# Locating the share of Ga replaced by In that yields a desired lattice parameter c for Ga2O3 (R-3c)

This section locates the share of Ga replaced by In at which the calculated lattice parameter c of Ga2O3 (R-3c) equals 14.36 Å, within 0.06 Å. All runs use MACE-MPA-0+D3(BJ) in MACE. The accessible settings are restricted to 0, 25, 50, 75 and 100 %.

The search begins at 25 %, with a result of 13.75 Å. With the result below the target and only one point available, a run at 75 % tests the direction. It returns 14.34 Å. The result is close enough to the target of 14.36 Å, so no further runs are needed.